Calculations in UPET with PET-OMat-S give the density of one candidate at a time. The search covers 11 crystals that contain manganese. The target is 5.89 g/cm³, within 0.20 g/cm³. We already have the mean atomic mass for all candidates:

| candidate | structure | mean atomic mass (u) |
|---|---|---|
| MnNi6Pt | P4/mmm | 75 |
| BaHfMn2O6 | R3 | 52 |
| LuMn2Sb2 | P-3m1 | 106 |
| Li6MnCoN4 | I222 | 18 |
| Mn2Ni3Pd3 | P4mm | 76 |
| Mn3Fe3Sn2N2 | P-4m2 | 60 |
| MnRuP2 | P2_1/m | 54 |
| MnFe3Co2Pt2 | Pmmm | 91 |
| TiMnGa2 | Cmmm | 61 |
| MnFeP2 | Cm | 43 |
| LuMnCoSi2 | I-4m2 | 69 |

For crystals that contain manganese, earlier results help. When the mean atomic mass is higher, the density is mostly higher as well. The choice follows this trend.

The search begins with Mn2Ni3Pd3. It gives 9.50 g/cm³. Too high. We move to a lower mean atomic mass and pick MnFeP2 (43 u). The result is 6.18 g/cm³. Above target, so the search turns to a lower mean atomic mass. Li6MnCoN4 has 18 u and gives 3.24 g/cm³. Summary of the search: three runs in total, and no crystal found. Judging by the results and the guiding rule, the wanted mean atomic mass lies between 18 u and 43 u. No untried candidate has a value in this interval. Nearest was MnFeP2, with 6.18 g/cm³.